### Setting the band gap of LiGa2AgS4 (I-42m) by varying the biaxial strain in the (001) plane

At which biaxial strain in the (001) plane does the band gap of LiGa2AgS4 (I-42m) reach 1.74 eV, within 0.01 eV? Runs with rSCAN in VASP 6.6.1 answer this. Before these calculations, all structures had been relaxed with PBEsol. Only the settings -1.2, 0, +1.2 and +2.4 % are available for calculation, and no values in between can be run.

Starting at 0 %, the result is 1.93 eV.

The value is too high. One run gives no direction, so the next run is at -1.2 %, giving 2.01 eV.

A straight line through the last two runs reaches the target at about +2.9 %. The nearest available setting, +2.4 %, gives 1.74 eV.

This is within the tolerance. The search is complete after three runs.